We want the band gap of YSc4InN6 (C2/m) to come to 1.12 eV, give or take 0.01 eV, by changing the biaxial strain in the (001) plane. Each run is a calculation with r2SCAN in VASP. Only the following settings are available for runs: 0, +0.8, +1.6 and +2.4 %.

We begin at 0 % and obtain 1.19 eV. The result at the extreme setting exceeds the target, which leaves settings on a single side. Of these, +0.8 % is the next to run, and it returns 1.16 eV.

A straight line through the last two runs reaches the target at about +1.87 %. The nearest available setting is +1.6 %, which gives 1.12 eV. The value falls within the tolerance, so no further runs are needed. In all, the search took three runs.